## Selection among films that contain nitrogen by density of states near the Fermi level

This section searches 10 films that contain nitrogen for a density of states near the Fermi level of 0.28 states/eV per atom within 0.01 states/eV per atom, calculating one candidate after another with PBE in SIESTA.

The table lists the mean nearest-neighbour distance of each candidate as obtained in earlier calculations.

<table>
<tr><th>candidate</th><th>crystal structure</th><th>film</th><th>mean nearest-neighbour distance (Å)</th></tr>
<tr><td>ZrN(10-10)</td><td>NiAs type</td><td>11.0 Å</td><td>2.2585</td></tr>
<tr><td>Ca2N(11-20)</td><td>R-3m</td><td>3.6 Å</td><td>2.2014</td></tr>
<tr><td>WN(11-20)</td><td>WC type</td><td>14.4 Å</td><td>2.1665</td></tr>
<tr><td>Sr2N(11-20)</td><td>R-3m</td><td>9.6 Å</td><td>2.4418</td></tr>
<tr><td>Hf2TiCN2(10-10)</td><td>P-3m1</td><td>5.5 Å</td><td>2.0389</td></tr>
<tr><td>HfTiN(100)</td><td>Cmmm</td><td>13.9 Å</td><td>2.1341</td></tr>
<tr><td>Ta3Mo2N5(10-10)</td><td>–</td><td>8 Å, Mo at the surface</td><td>2.0673</td></tr>
<tr><td>TiN(110)</td><td>rock salt</td><td>9.0 Å</td><td>2.0566</td></tr>
<tr><td>MoN(11-20)</td><td>WC type</td><td>5.7 Å</td><td>2.0973</td></tr>
<tr><td>HfTiN2(010)</td><td>Pmmn</td><td>6.6 Å</td><td>2.1368</td></tr>
</table>

Among films that contain nitrogen, a larger mean nearest-neighbour distance has in earlier results mostly gone with a lower density of states near the Fermi level. The choice of candidates follows this rule.

The first run, on HfTiN2(010), yields 0.34 states/eV per atom. The value is above the target, which calls for a larger mean nearest-neighbour distance. Ca2N(11-20), at 2.2014 Å, gives 0.29 states/eV per atom. With this result the crystal matches the target of 0.28 states/eV per atom within the tolerance, and the search stops.